**Which biaxial strain in the (0001) plane gives TaW2N3 (P-6m2) the wanted in-plane stress**

The aim is the biaxial strain in the (0001) plane at which the in-plane stress of TaW2N3 (P-6m2) comes to 8.92 GPa, within 1.00 GPa. The runs use PBE in GPAW 26.7.0. Only the settings -2, -1, +1 and +2 % can be computed.

The search starts at +1 %, which gives 6.23 GPa. The current value is too low, and more stretching needs more tensile stress. This points to +2 % as the next setting. It gives 11.92 GPa. No available setting reaches 8.92 GPa within tolerance. The target lies between the results for +1 % and +2 %, and +1 % is the closer, at 6.23 GPa. A linear estimate places the target at about +1.5 %.